**Adjustment of biaxial strain in the (110) plane to set the density of InAgI2 (I4/mcm)**

Problem: find the biaxial strain in the (110) plane at which the density of InAgI2 (I4/mcm) reaches 5.491 g/cm³ within 0.010 g/cm³. The density is calculated with MACE-MPA-0 in MACE. Only the settings -1, 0, +1 and +2 % can be computed.

The first run, at 0 %, gives 5.643 g/cm³. It is known that stretching a crystal usually lowers its density. With the present value too high, the next run uses +2 % and gives 5.497 g/cm³. With this result the target of 5.491 g/cm³ is reached within the tolerance, and the search stops.